For Hf2CN (R-3m), we look for the biaxial strain in the (0001) plane at which the density comes to 13.12 g/cm³, allowing a deviation of 0.02 g/cm³. Each run uses MACE-MPA-0 in MACE. Calculations are available only at the following settings: -1, -0.5, 0, +0.5 and +1 %.

We begin at 0 % and obtain 13.30 g/cm³. Recall that stretching a crystal usually lowers its density. The value so far being too high, the next run takes +0.5 %, and the result is 13.21 g/cm³. Drawing a straight line through the last two points gives an estimate of about +1.00 %. We run the nearest setting, +1 %, and get 13.12 g/cm³. Here the result meets the target within the tolerance, and the search is complete after three runs.